Objective: identify which of 13 crystals that contain palladium has a Young's modulus of 234.9 GPa, within 7.0 GPa. The Young's modulus is calculated with MACE-MPA-0 in MACE 0.3.16, one candidate at a time. Volume per atom for each candidate, from earlier calculations:

| candidate | structure | volume per atom (Å³) |
|---|---|---|
| NiPdGe | P3m1 | 14.31 |
| AuPd2SnSb | P3m1 | 20.29 |
| Mn2Ni4AuPd | Pmmm | 13.10 |
| NiPdGe | Amm2 | 13.94 |
| Ag3Pd | Cu3Au type | 17.24 |
| PdPtTe2 | P-3m1 | 22.53 |
| Co3PdSi4 | R3 | 11.53 |
| NiPd3Si2Ge2 | Pm | 14.88 |
| FeNi2Pd | P4/mmm | 12.48 |
| PdPtGe2 | Pmn2_1 | 16.63 |
| LaGaInPd | Cmmm | 23.49 |
| CoNiPd2 | P3m1 | 13.41 |
| CuPdSn2 | P-3m1 | 20.08 |

Among crystals that contain palladium, volume per atom and Young's modulus mostly move in opposite directions in earlier results: a larger volume per atom goes with a lower Young's modulus. The search uses this. Candidate 1: NiPdGe (P3m1). Result: 69.1 GPa. Since the value falls short of the target, Co3PdSi4 is chosen next for its smaller volume per atom of 11.53 Å³. Result: 238.3 GPa. This is the crystal sought, and the search ends.